**Screening crystals that contain oxygen for a prescribed maximum zone-centre phonon frequency without LO shift**

Which of 13 crystals that contain oxygen has a maximum zone-centre phonon frequency without LO shift of 422 cm⁻¹, within 10 cm⁻¹? Candidates are calculated one at a time with rigid-ion Morse in LAMMPS. We list the mean nearest-neighbour distance of the candidates in the table below. The values are taken from earlier calculations.

\begin{tabular}{lrr}
\hline
candidate & structure & mean nearest-neighbour distance (Å) \\
\hline
ZrO2 & P4\_2/mnm & 2.091 \\
SrCaTi2O6 & I-42m & 2.080 \\
MgMnO2 & R-3m & 2.157 \\
SrZnSi2O6 & C2/c & 1.725 \\
Ca6Ti2ZnCoO12 & R32 & 2.064 \\
BaAl2SnO6 & Imm2 & 1.966 \\
Mg4SiSnO8 & P2/m & 1.932 \\
ZnGe2O5 & Cmcm & 1.823 \\
Si2GeSn3O12 & P2 & 1.708 \\
SrSc2ZrO6 & I-42m & 2.145 \\
CrFeO3 & R-3 & 1.922 \\
ZrSiGeO6 & P2 & 1.685 \\
BaSrO2 & P4/mmm & 2.670 \\
\hline
\end{tabular}

Earlier results are available for crystals that contain oxygen. They show that the maximum zone-centre phonon frequency without LO shift mostly falls as the mean nearest-neighbour distance rises, so a larger mean nearest-neighbour distance points to a lower maximum zone-centre phonon frequency without LO shift. This guides the selection. The first calculation, for SrSc2ZrO6, gives 889 cm⁻¹. This result is too high, so the next candidate should have a larger mean nearest-neighbour distance. It is BaSrO2, with a mean nearest-neighbour distance of 2.670 Å, and gives 423 cm⁻¹. The result agrees with the target of 422 cm⁻¹ within the tolerance. This crystal is the one looked for.